The volume per atom of Sr2MnCoO5 (P4/mmm) is to be brought to 13.149 Å³, with a tolerance of 0.010 Å³, by varying the strain along [001] under uniaxial stress. All values are obtained from revPBE calculations in SIESTA 5.4.2. The settings at which a calculation may be performed are restricted to -1.2, 0, +1.2 and +2.4 %.

The search is begun at 0 %, where 12.992 Å³ is found. The next setting is fixed by the observation that stretching a crystal usually gives it more volume. As the present value is too low, the run is made at +1.2 %. It gives 13.062 Å³.

Drawing a straight line through the two most recent results places the target at about +2.7 %. The calculation is carried out at +2.4 %, the setting closest to this, giving 13.143 Å³. The result agrees with the target within the tolerance, so the search is stopped after three runs.